A search for a set substitution energy across lead-doped crystals

We search 13 lead-doped crystals for a substitution energy of 3.5 eV within 0.3 eV, running HSE06 in the unnamed plane-wave code on one candidate after another. The following table gives the distance to the site's neighbours of the candidates, taken from earlier calculations.

| candidate | crystal structure | defect | mean distance to neighbours (Å) |
|---|---|---|---|
| Sr6TaO8 | Fm-3m | Pb-doped, cell of 30 atoms | 2.8042 |
| Ag2SiTe3 | Cmc2_1 | Pb-doped, cell of 36 atoms | 3.1559 |
| Ti3In | P6_3/mmc | Pb-doped, cell of 24 atoms | 2.9521 |
| CuAsS | Pnma | Pb-doped, cell of 48 atoms | 2.7043 |
| SrSc2O4 | Cmcm | Pb-doped, cell of 42 atoms | 2.3221 |
| Al3Ni2 | P-3m1 | Pb-doped, cell of 30 atoms | 2.7837 |
| Y2O3 | Ia-3 | Pb-doped, cell of 40 atoms | 2.3590 |
| FeCo2Si | Heusler | Pb-doped, cell of 32 atoms | 2.5674 |
| InRh | CsCl type | Pb-doped, cell of 32 atoms | 2.7712 |
| TaNO | C2/m | Pb-doped, cell of 48 atoms | 2.2622 |
| Ga2Te5 | I4/m | Pb-doped, cell of 56 atoms | 2.9900 |
| BaCuSi2P3 | P2_1/m | Pb-doped, cell of 28 atoms | 2.6119 |
| Ti5Sn3 | P6_3/mcm | Pb-doped, cell of 32 atoms | 2.9381 |

Earlier results for lead-doped crystals show that a larger distance to the site's neighbours mostly goes with a lower substitution energy. This guides the choice of the next candidate. Starting with Pb-doped InRh, we obtain 1.6 eV. Too low. The next choice is Pb-doped BaCuSi2P3, with a smaller distance to the site's neighbours of 2.6119 Å, and it returns 1.8 eV. That is too low, so the next candidate has a smaller distance to the site's neighbours: Pb-doped FeCo2Si, at 2.5674 Å. It gives 3.4 eV. That value meets the target, which identifies this crystal and ends the search.